**Finding a crystal with a set elastic constant C11 among crystals that contain lead**

Which of 8 crystals that contain lead has an elastic constant C11 of 47.66 GPa, within 4.00 GPa? The elastic constant C11 is calculated with SevenNet-l3i5 in SevenNet 0.13.0, one candidate at a time. The candidates and their volumes per atom, known from earlier runs:

| candidate | structure | volume per atom (Å³) |
|---|---|---|
| GePb2C | P-4m2 | 25.953 |
| Pb3TeSeS | P3m1 | 30.737 |
| CdPbSe2 | R-3m | 26.645 |
| Ba2HfPbO6 | Fm-3m | 15.615 |
| PtPb2 | P31m | 27.203 |
| Ti2SnPbO6 | R-3 | 15.782 |
| CdPtPb | P4/nmm | 24.770 |
| SiPb3O | Pm-3m | 25.991 |

For crystals that contain lead, a larger volume per atom has mostly gone with a lower elastic constant C11 in earlier results. This guides the choice here.

1. The first crystal calculated is SiPb3O, giving 97.12 GPa.
2. Too high, so next a crystal with a larger volume per atom: PtPb2 (volume per atom 27.203 Å³), which gives 49.20 GPa.

This is the crystal sought (target 47.66 GPa). Search stopped after two runs.